The aim is to find, among 10 films with (010) faces, a crystal whose electron affinity is 0.95 eV to within 0.10 eV. Each candidate is calculated in turn with LDA using SIESTA 5.4.2. These calculations start from structures that had already been relaxed with PBEsol.

From earlier calculations, the band gap of each candidate is already known:

```
candidate	crystal structure	film	band gap (eV)
PdPtTe4(010)	P2_1/c	6.8 Å	0.207
Y2Hf2O7(010)	C2/m	4.7 Å	3.289
Si2GeN4(010)	P2_1/m	7.4 Å	0.959
NbVO5(010)	Cm	5.6 Å	1.706
AlBN2(010)	Cm	6.8 Å	1.933
SiO2(010)	Cc	4.4 Å	5.526
Ta2O5(010)	Pmmn	6.5 Å	1.705
Zn2SeS(010)	Cm	3.9 Å	3.413
CaF2(010)	Pnma	7.1 Å	7.016
ZrO2(010)	Pca2_1	15.2 Å	3.300
```

Among films with (010) faces, earlier results indicate that a larger band gap usually goes with a smaller electron affinity. That trend is used to guide the search. First up is AlBN2(010), with a result of 2.92 eV. That is too high, so the next candidate should have a band gap that is larger: SiO2(010), with 5.526 eV. It gives 3.11 eV. This is a step away from the target for SiO2(010), which the rule of thumb did not predict, so the band gap is not the whole story. The search continues with the remaining candidates. As the result lies above the target, the search continues with CaF2(010), where the band gap is larger at 7.016 eV, and obtains 0.94 eV. Since this meets the target value 0.95 eV, the search is finished.